**Finding the share of Co replaced by Ni that gives Co3Cu (P-6m2) a chosen lattice parameter c**

The task is to find the share of Co replaced by Ni at which Co3Cu (P-6m2) has a lattice parameter c of 8.244 Å, to within 0.001 Å. The calculations use EAM in LAMMPS 22 Jul 2025. Only the following settings are available for runs: 0, 3.7, 8.33 and 16.67 %.

We begin at 0 % and obtain 8.241 Å. An initial calculation at the limit of the range gave a value below the target. Only settings in one direction are therefore left, and 3.7 % follows with 8.245 Å. That is within the tolerance, and the search is complete.